Aim: find which of 14 films with (110) faces has an ionisation energy of 5.13 eV, within 0.10 eV. The ionisation energy is calculated with HSE06@PBE in GPAW, one candidate at a time. The structures used here come from a relaxation with PBE. That step came first. The band gap of every candidate is known from earlier calculations:

| candidate | crystal structure | film | band gap (eV) |
|---|---|---|---|
| Zn2TeSe(110) | – | 9 Å, Se at the surface | 2.1 |
| MgGeP2(110) | I-42d | 6.2 Å | 1.3 |
| Li2O(110) | antifluorite | 4.9 Å | 4.4 |
| GaSb(110) | – | 13 Å, Sb at the surface | 0.9 |
| NaS2(110) | I-42d | 10.3 Å | 2.9 |
| LaOF(110) | half-Heusler | 6.1 Å | 4.8 |
| ZnSe(110) | zinc blende | 12.2 Å | 2.6 |
| InP(110) | zinc blende | 16.8 Å | 1.4 |
| Si4SO7(110) | – | 12 Å, S at the surface | 4.3 |
| SnO2(110) | rutile | 10.2 Å | 2.1 |
| HfGeTe4(110) | Cmc2_1 | 11.5 Å | 1.0 |
| Si3GeC2(110) | C222_1 | 9.1 Å | 1.0 |
| SnS2(110) | Fd-3m | 5.3 Å | 2.1 |
| CsRbGeF6(110) | F-43m | 12.7 Å | 8.1 |

Earlier data on films with (110) faces: band gap and ionisation energy mostly rise together. So a larger band gap points to a higher ionisation energy. This guides the selection.

The first candidate, Zn2TeSe(110), gives 5.95 eV.

This is too high. The next choice is HfGeTe4(110), whose band gap is smaller, at 1.0 eV. It gives 5.06 eV.

The result is within the tolerance. This crystal is the answer. The search took two runs.